**The lattice parameter b of GaIn2Te2Se (Immm) as a function of pressure, with a search for a target value**

The question is which pressure brings the lattice parameter b of GaIn2Te2Se (Immm) to 6.1109 Å within 0.0060 Å. I calculate this with r2SCAN in VASP 6.6.1. I can give results for 0, 1, 2 and 3 GPa only, since these are the settings at which runs are possible.

The first run, at 2 GPa, gives 6.0217 Å. The last result was too low. Since pressure usually shortens the lattice parameters, the target lies toward 1 GPa, and that run gave 6.0624 Å.

The last two runs, joined by a straight line, point to about -0.2 GPa. I take 0 GPa as the nearest setting and obtain 6.1087 Å. This is within the tolerance, so I stopped after three runs.